## Search among crystals that contain lead for a given band gap

The question is which of 9 crystals that contain lead reaches a band gap of 1.818 eV to within 0.100 eV. Candidates are calculated one after another with PW91 in GPAW. The crystal structures had been relaxed beforehand with PBE.

Known mean atomic mass of the candidates:

| candidate | mean atomic mass (u) |
|---|---|
| In2PbO4 (Cc) | 71.55 |
| Pb2SbCl (P4/mmm) | 142.90 |
| HfPbSO2 (P4/mmm) | 89.95 |
| HfSnPb2O6 (P4/mmm) | 80.76 |
| Pb2SbBr (P4/mmm) | 154.02 |
| Au2SnPbO4 (P-3m1) | 97.98 |
| SrZrHfPbO6 (Pm) | 66.05 |
| Pb2SbI (P4/mmm) | 165.76 |
| ZrAu2PbSe4 (Imm2) | 126.03 |

Within crystals that contain lead, the mean atomic mass and the band gap have so far tended to move in opposite directions, those with a higher mean atomic mass mostly having a smaller band gap. This informs the selection.

The search starts with Au2SnPbO4, which gives 0.000 eV. Below target. Next: SrZrHfPbO6, lower mean atomic mass (66.05 u). Result: 3.317 eV. On a linear estimate the target corresponds to a mean atomic mass of about 80.48 u. Among those left, HfSnPb2O6 lies closest with 80.76 u. Its result is 2.405 eV. The last two results, taken on a straight line, point to a mean atomic mass of about 90.23 u. The next candidate is therefore HfPbSO2 (89.95 u), giving 1.446 eV. No crystal was found to meet the target of 1.818 eV. According to the rule governing the search and the values obtained so far, the required mean atomic mass lies between 80.76 u and 89.95 u, and none of the untried candidates lies within that span. Closest recorded value: 1.446 eV, for HfPbSO2.